## SnO2 (rutile): finding the biaxial strain in the (100) plane that gives a target density

The aim was a density of 6.78 g/cm³ for SnO2 (rutile), within 0.01 g/cm³, by varying the biaxial strain in the (100) plane. Calculations used OFR2 in VASP. Only -0.75, 0, +0.75 and +1.5 % are available as settings for the runs.

A first calculation at +0.75 % yields 6.81 g/cm³.

It is known that stretching a crystal usually lowers its density. The result so far was too high, so the next setting was +1.5 %. This gave 6.78 g/cm³.

This meets the target within the tolerance. The search required two runs.